# A target effective electron mass among crystals that contain tellurium

Calculations with rSCAN in GPAW are run on one candidate at a time to find which of 13 crystals that contain tellurium has an effective electron mass of 0.311 mₑ, within 0.010 mₑ.

The band gap of each candidate, from earlier calculations, is listed below.

| candidate | band gap (eV) |
|---|---|
| HgZnTe2 (P3m1) | 0.45 |
| RbKTe (half-Heusler) | 2.34 |
| CdTe (zinc blende) | 1.13 |
| Na2Zn3Te4 (P-43m) | 1.38 |
| Rb2Te (antifluorite) | 2.19 |
| GeTe (R3m) | 0.60 |
| ZnTe (zinc blende) | 1.80 |
| MgZn2Te3 (P3m1) | 1.86 |
| TaCu3Te4 (P-43m) | 1.31 |
| Rb2TeBr6 (Fm-3m) | 2.13 |
| Zn3Te2Se (P3m1) | 1.10 |
| ZnCdTe2 (P3m1) | 1.21 |
| BaTe (rock salt) | 1.92 |

In crystals that contain tellurium, as earlier results show, a larger effective electron mass mostly accompanies a larger band gap. The search uses this as a guide.

1. Candidate one is MgZn2Te3: 0.129 mₑ.
2. The last result is too low, so a crystal with a larger band gap comes next: RbKTe, at 2.34 eV. It gives 0.310 mₑ.

This crystal is the one sought, and the search ends.